## Finding a crystal with a given surface energy among films with (001) faces that contain phosphorus

There are 11 films with (001) faces that contain phosphorus to choose from. We want a surface energy of 0.448 J/m², with a tolerance of 0.070 J/m². GPAW computes one candidate at a time with PBE. Each candidate's mean nearest-neighbour distance was calculated before. The values are listed here.

\begin{tabular}{lrrr}
\hline
candidate & crystal structure & film & mean nearest-neighbour distance (Å) \\
\hline
In2AsP(001) & P2\_13 & 3.7 Å & 2.546 \\
NbPS(001) & Immm & 18.0 Å & 2.468 \\
CoWP(001) & Pnma & 10.1 Å & 2.264 \\
ZnP2O6(001) & C2/c & 9.5 Å & 1.586 \\
TaAsP(001) & P2/m & 4.0 Å & 2.351 \\
CuP2(001) & P2\_1/c & 7.0 Å & 2.217 \\
InP(001) & rock salt & 8.3 Å & 2.726 \\
AlPO4(001) & P2\_1 & 9.0 Å & 1.578 \\
ScP(001) & rock salt & 13.3 Å & 2.621 \\
MnP(001) & Pnma & 5.9 Å & 2.284 \\
Na3PSe4(001) & P-42\_1c & 11.2 Å & 2.521 \\
\hline
\end{tabular}

Earlier results for films with (001) faces that contain phosphorus show a pattern. Those with a larger mean nearest-neighbour distance mostly have a lower surface energy. This guides the choice. The search begins with TaAsP(001). It gives 1.910 J/m². The result lies above the target. So we move to a larger mean nearest-neighbour distance. InP(001), with 2.726 Å, gives 0.405 J/m². The result meets 0.448 J/m². So this crystal is the answer.